The task for Zr5Hf2N7 (C2/m) is to find the biaxial strain in the (010) plane that brings its in-plane stress to 10.61 GPa, within 1.00 GPa, using PBE calculations in SIESTA 5.4.2. Runs can be done at -2.4, -1.2, +1.2 and +2.4 % only.

At -2.4 %, the first calculation returns -12.97 GPa. Current result is too low, and more stretching needs more tensile stress. That points to +1.2 %, which comes out at 5.55 GPa. Drawing a straight line through the two latest results puts the target at about +2.2 %, so +2.4 % is used as the nearest available setting. Result: 10.64 GPa. This meets the tolerance. Search finished.